Objective: a volume per atom of 16.91 Å³ ± 0.20 Å³ for AlB3Sb4 (P-43m), reached by adjusting the share of Sb replaced by As. Method: PBEsol, run in VASP. The available settings are limited to 0, 25, 50, 75 and 100 %, and no runs are possible in between.

The first run, at 25 %, gives 19.39 Å³. The value exceeds the target. To establish which way to go, a run at 0 % follows. It gives 20.67 Å³. A straight line through the last two runs reaches the target at about 73 %. The nearest available setting, 75 %, gives 17.02 Å³. That meets the target of 16.91 Å³ within the set tolerance, so no further runs are needed.